# Shear strain between [1-100] and [0001] required for a given mean nearest-neighbour distance of LaAuPb (P6_3mc)

Calculations with r2SCAN, carried out in the unnamed plane-wave code, are used to find the shear strain between [1-100] and [0001] that brings the mean nearest-neighbour distance of LaAuPb (P6_3mc) to 2.997 Å, within 0.001 Å. Runs exist for 0, +0.75, +1.5 and +2.25 % only.

The search begins at 0 %, with a result of 3.000 Å. Too high a value at the very first setting, which lies at one end of the range, leaves settings on one side only. Of these, +1.5 % is tried next and gives 2.990 Å.

Drawing a straight line through the two latest results puts the target near +0.45 %. At +0.75 %, the nearest setting, the result is 2.995 Å. Settings 0 % and +0.75 % sit next to each other, and their results enclose 2.997 Å without either falling within the tolerance. Closest is +0.75 %, giving 2.995 Å. A linear estimate puts the target at about +0.45 %.